# Finding a target maximum zone-centre phonon frequency without LO shift among crystals of space group P-6m2

Which of 12 crystals of space group P-6m2 has a maximum zone-centre phonon frequency without LO shift of 671.96 cm⁻¹, within 20.00 cm⁻¹? This is answered by calculating the maximum zone-centre phonon frequency without LO shift of one candidate at a time, with PBEsol in the unnamed code.

Below, the candidates are listed with their mean atomic mass, which did not need to be calculated for the search.

```
candidate  mean atomic mass (u)
TaRuGe                   118.22
Ti2SeS                    51.69
InCuAu2                  143.08
Zr2TaNbN4                 64.04
InCuAg2                   98.53
Sc5AlN6                   27.98
ScGa3C3                   41.45
WMo2C3                    68.63
ZrNbRuC                   74.30
AlWC2                     58.71
Sc5GaN6                   31.55
Nb4WC2N3                  62.15
```

Among crystals of space group P-6m2, earlier results suggest that the maximum zone-centre phonon frequency without LO shift mostly falls as the mean atomic mass rises. The search uses this to choose the next candidate.

First, InCuAg2 is calculated. Its maximum zone-centre phonon frequency without LO shift is 201.41 cm⁻¹.

Too low, so the next choice is Sc5AlN6, whose mean atomic mass is lower (27.98 u). The result is 767.61 cm⁻¹.

A linear estimate from the last two results places the target near a mean atomic mass of 39.90 u. The closest remaining candidate is ScGa3C3, at 41.45 u. It gives 602.92 cm⁻¹.

Drawing a straight line through the last two points gives a mean atomic mass of roughly 35.80 u for the target, and the nearest remaining candidate, Sc5GaN6 (31.55 u), yields 683.84 cm⁻¹.

The search stops here, since this crystal is the one that was looked for.